Which of 11 crystals of two elements has a band gap of 0.45 eV, within 0.10 eV? We calculate the band gap for one candidate at a time, with optB86b-vdW in VASP. The crystal structures come from an earlier relaxation with r2SCAN+D3(BJ). For all candidates the mean atomic mass is known in advance. Here it is:

| candidate | structure | mean atomic mass (u) |
|---|---|---|
| NbTe2 | C2/m | 116.0 |
| GaTe | P-6m2 | 98.7 |
| PtSb2 | P-3m1 | 146.2 |
| MoS2 | P6_3/mmc | 53.4 |
| SnBr4 | P2_1/c | 87.7 |
| TiS2 | P6_3mc | 37.3 |
| As2Te3 | C2/m | 106.5 |
| GeF4 | C2/c | 29.7 |
| TiTe2 | CdI2 type | 101.0 |
| PtBi2 | P31m | 204.3 |
| ZrBr4 | P2/c | 82.2 |

Earlier data on crystals of two elements show a trend. Those with a higher mean atomic mass mostly have a smaller band gap. We let this trend guide the search. We start with TiTe2. The result is 0.00 eV. We need a higher value, so we move to a lower mean atomic mass. SnBr4 has 87.7 u and gives 2.45 eV. The last two results give a linear estimate: a mean atomic mass of about 98.6 u. We take GaTe, at 98.7 u, as the nearest remaining candidate. It gives 0.42 eV. This is within the tolerance of the target, and the search stops after three runs.